Which biaxial strain in the (001) plane gives ScGaIn4N6 (C2/m) a density of 7.745 g/cm³, to within 0.010 g/cm³? We find out by calculating with PBEsol in VASP. We can only run calculations at -2.4, -1.6, -0.8 and 0 %, so those are the settings we have to work with.

At -2.4 %, our first calculation gives 7.876 g/cm³. Right now we are too high. Here the physics helps: stretching a crystal usually lowers its density. That points us to -1.6 %, which gives 7.811 g/cm³. The linear estimate from the last two runs puts the target at about -0.79 %. So we go to -0.8 %, the nearest setting we have, which gives 7.745 g/cm³. We now hit 7.745 g/cm³ within the tolerance, which finishes the search after three runs.